**Tuning the mean nearest-neighbour distance of LiNb2AgO6 (R3) through the biaxial strain in the (0001) plane**

We ask at which biaxial strain in the (0001) plane the mean nearest-neighbour distance of LiNb2AgO6 (R3) reaches 1.9688 Å within 0.0010 Å, and answer this with PET-OMAD-S calculations in UPET. We compute this quantity only at 0, +1.2, +2.4 and +3.6 %.

We start at +2.4 % and obtain 1.9851 Å.

The value so far is too high. Since stretching a crystal usually moves its atoms apart, the next run uses 0 %, which gives 1.9694 Å. With this value inside the tolerance around the target of 1.9688 Å, the search concludes.